Among 13 crystals of space group Pm-3m, a crystal with a Debye temperature of 352.7 K, within 30.0 K, was sought. Candidates were calculated one after another using PET-MAD-S 1.6 in UPET.

The table below gives the known mean atomic mass of each candidate.

```
candidate  mean atomic mass (u)
La4SbAs3                    113
Sc3HfN4                      46
Sc3PbC                       71
KB6                          15
Li3TlSe3                     66
In4CN3                       64
SrCd3F8                      48
La3TlC                      127
Ca3SnSe4                     69
Hf3CuN4                      82
Ta3WC4                       97
Ti4BN3                       31
Y3TlP4                       74
```

The choice was guided by earlier results for crystals of space group Pm-3m: in most of them, a higher mean atomic mass came with a lower Debye temperature.

For the first candidate, Li3TlSe3, the calculated Debye temperature was 246.3 K.

Being too low, the value called for a crystal with a lower mean atomic mass. Sc3HfN4, at 46 u, was chosen and gave 754.7 K.

The last two results, joined by a straight line, suggested a mean atomic mass of about 62 u. The next run was therefore for In4CN3, at 64 u, and gave 466.8 K.

Outcome of the search: no match. Following the results and the rule used to choose candidates, the mean atomic mass of the wanted crystal was expected to lie between 64 u and 66 u. No untried candidate was in that window. The closest value, 246.3 K, came from Li3TlSe3.